Question: which of 11 crystals of space group R-3m that contain nitrogen reaches an effective electron mass of 0.95 mₑ, within 0.03 mₑ? I answer it one calculation at a time, with r2SCAN in GPAW 26.7.0.

I start from the minimum direct gaps calculated earlier for each candidate.

```
candidate  minimum direct gap (eV)
RbNbN2                        1.56
TaCuN2                        1.00
RbN3                          4.75
NaN3                          4.93
SnCN2                         1.70
KN3                           4.99
CaSnN2                        1.39
MgCN2                         5.22
NaTaN2                        2.22
GaInN2                        1.17
ZnSiN2                        3.43
```

For crystals of space group R-3m that contain nitrogen, I know from earlier results that the effective electron mass is mostly larger when the minimum direct gap is larger. I pick candidates accordingly.

1. First candidate: NaTaN2. Result: 0.63 mₑ.
2. Too low a result was obtained, and the next candidate, ZnSiN2, was picked for its larger minimum direct gap of 3.43 eV. Its result is 0.43 mₑ.
3. The result for ZnSiN2 moved away from the target, against the rule of thumb. So the minimum direct gap is not all that counts. I continue. Since the value falls short, I move to a larger minimum direct gap and choose MgCN2 (5.22 eV). The result is 0.95 mₑ.

This crystal meets the target. Done after three runs.